Among 10 crystals of two elements, one with a band gap of 3.6 eV ± 0.1 eV is sought. Each candidate is calculated in turn, using PBE0+D3(BJ)-ATM in the unnamed plane-wave code. The crystal structures were relaxed beforehand with PBEsol.

Candidates and their known mean atomic mass:

| candidate | structure | mean atomic mass (u) |
|---|---|---|
| ZrO2 | I4_1/amd | 41.07 |
| Ta2O5 | Cmmm | 63.13 |
| HfO2 | I4_1/amd | 70.16 |
| SiC | wurtzite | 20.05 |
| SiC | P6_3mc | 20.05 |
| SiC | zinc blende | 20.05 |
| Nb2O5 | P2/m | 37.97 |
| TiO2 | I4_1/amd | 26.62 |
| SnO2 | I4_1/amd | 50.24 |
| SiC | R3m | 20.05 |

The choice relies on earlier results for crystals of two elements: where the mean atomic mass is higher, the band gap is mostly larger.

First candidate: SnO2. Its band gap is 4.0 eV.

Above target. Nb2O5, whose mean atomic mass is lower at 37.97 u, gives 3.6 eV.

This crystal satisfies the search for 3.6 eV. Total: two runs.